Using bond-order in LAMMPS, I searched for the pressure that brings the density of CdSe (wurtzite) to 5.77 g/cm³, within 0.03 g/cm³. The available settings are 0, 2, 4 and 6 GPa. No runs are possible between or beyond these values.

The search began at 2 GPa, with a result of 5.94 g/cm³. At this point the result was too high. It is known that pressure raises the density, and that told me which side to search on. The next setting was 0 GPa, with a result of 5.75 g/cm³. Since this lies within the tolerance, no further runs were needed. The search took two runs in total.